### Selecting from crystals of space group P-3m1 that contain sulfur on the basis of minimum direct gap

Here 14 crystals of space group P-3m1 that contain sulfur are searched for a minimum direct gap of 1.533 eV, within 0.030 eV, with one candidate at a time calculated by rev-vdW-DF2 in CP2K 2026.2. The volume per atom of each candidate is known from earlier calculations and is listed below.

| candidate | volume per atom (Å³) |
|---|---|
| Hf2PtSe2S4 | 21.92 |
| PtSnSe2S2 | 22.42 |
| HfSnS4 | 22.63 |
| WTeS | 21.97 |
| ZrSeS | 23.99 |
| PtSn2Se2S4 | 22.54 |
| HfSeS | 23.58 |
| ZrSn2S6 | 22.94 |
| CdPb2SeS2 | 25.88 |
| Pt2SnS6 | 19.84 |
| Hf3Se2S4 | 22.95 |
| WMoS4 | 18.10 |
| HfSn3S8 | 23.05 |
| Pd3P2S8 | 22.74 |

Among crystals of space group P-3m1 that contain sulfur, a larger volume per atom has mostly gone with a smaller minimum direct gap in earlier results, and this guides the search.

For Pd3P2S8, the first candidate, the result is 1.423 eV.

Next, because the value is too low, comes WTeS, whose volume per atom of 21.97 Å³ is smaller. Its result is 1.517 eV.

The crystal thus meets the target within the tolerance, and the search ended.